Target for this search: a maximum atomic spin moment of 1.0 μB, within 0.2 μB, among 11 crystals of space group P3m1 that contain phosphorus. The candidates are calculated one by one with PBEsol in VASP. Earlier calculations provide the mean nearest-neighbour distance for every candidate, as given in the following table.

\begin{tabular}{lr}
\hline
candidate & mean nearest-neighbour distance (Å) \\
\hline
CrFeAsP & 2.33 \\
EuZn2SbP & 2.60 \\
LiCrPBr & 2.51 \\
EuZn2BiP & 2.61 \\
MnCrGeP & 2.31 \\
FeMoSbP & 2.38 \\
MnSnPN & 2.04 \\
EuGeP2 & 2.43 \\
MnWAsP & 2.36 \\
Mn2PI & 2.40 \\
EuZn2AsP & 2.56 \\
\hline
\end{tabular}

Previous results for crystals of space group P3m1 that contain phosphorus point to a common tendency, namely that a larger mean nearest-neighbour distance mostly accompanies a larger maximum atomic spin moment. This informs the choice.

1. Starting with MnWAsP, the result was 1.9 μB.
2. As the value is too high, the search moved to a smaller mean nearest-neighbour distance, choosing MnCrGeP (2.31 Å). The calculation gave 1.1 μB.

The result matches the target of 1.0 μB, so this is the crystal that was looked for. The search took two runs.